For Ti3Sb (Pm-3n), we look for the biaxial strain in the (001) plane that brings the volume per atom to 17.123 Å³, within 0.030 Å³. Each run uses r2SCAN in VASP 6.6.1. The runs are limited to -2.4, -1.6, -0.8 and 0 %, and nothing in between.

At 0 %, our first calculation gives 17.647 Å³. Right now we are too high. Here the physics helps: stretching a crystal usually gives it more volume. That points us to -1.6 %, which gives 17.282 Å³. A straight line through our last two results says about -2.30 %. We pick -2.4 %, the setting nearest to it, and get 17.102 Å³. We are within the tolerance now, so we can stop. In total it takes three runs.